**Searching among crystals of space group P31m for a chosen volume per atom**

The task is to pick, from 12 crystals of space group P31m, a crystal with a volume per atom of 15.312 Å³ within 0.900 Å³. We calculate the volume per atom with PBEsol in GPAW, one candidate at a time. The candidates and their known mean atomic mass are these:

\begin{tabular}{lr}
\hline
candidate & mean atomic mass (u) \\
\hline
Si5GeSn3C9 & 37.63 \\
Al2GaAg3S6 & 53.30 \\
Ca6As3Br2Cl & 55.04 \\
AlMoC & 44.98 \\
ZnBe3Cd2Te3Se3 & 78.08 \\
Ca6Bi3Br2Cl & 88.56 \\
Ca6P3Br2Cl & 44.05 \\
Al6AsP2N3 & 28.40 \\
ZnHg5Te6 & 152.83 \\
Mg3TeS2 & 44.11 \\
Ga5SbAs6 & 76.66 \\
Ca6Sb3Br2Cl & 66.75 \\
\hline
\end{tabular}

Earlier results for crystals of space group P31m show that those with a higher mean atomic mass mostly have a larger volume per atom. This guides the choice of the next candidate. The search opens with Ca6P3Br2Cl, whose volume per atom is 28.863 Å³. The result is too high. Following the rule of thumb, we pick Al6AsP2N3, which has a lower mean atomic mass of 28.40 u, and obtain 15.318 Å³. That settles the search: this crystal is the one that was looked for.